Biaxial strain in the (10-10) plane as a means to set the volume per atom of ZnSe (wurtzite)

Stillinger-Weber calculations with LAMMPS 22 Jul 2025 locate the biaxial strain in the (10-10) plane giving ZnSe (wurtzite) a volume per atom of 23.3 Å³ (tolerance 0.1 Å³). The accessible settings are restricted to -2.4, -1.2, 0, +1.2 and +2.4 %.

The run at 0 % returns 22.8 Å³.
The current value is too low, and stretching a crystal usually gives it more volume. The search therefore moves to +2.4 %, with 23.4 Å³.
This meets the target of 23.3 Å³ within tolerance, ending the search after two runs.